Search over biaxial strain in the (100) plane for the mean nearest-neighbour distance of ZrHf3Se3S5 (Cm)

For ZrHf3Se3S5 (Cm), the biaxial strain in the (100) plane giving a mean nearest-neighbour distance of 2.5699 Å, within 0.0008 Å, was sought. The runs used PBE+D3(BJ) in the unnamed plane-wave code. Runs were available for -1, -0.5, 0, +0.5 and +1 %, and only for these.

A first run was made at 0 %. It gave 2.5730 Å. The result up to this point was too high, and stretching a crystal usually moves its atoms apart. The search accordingly moved to -0.5 %, where the value was 2.5694 Å. This lay close enough to 2.5699 Å, and the search was ended after two runs. Exactly 2.5699 Å corresponded to about -0.431 %, by interpolation between the runs.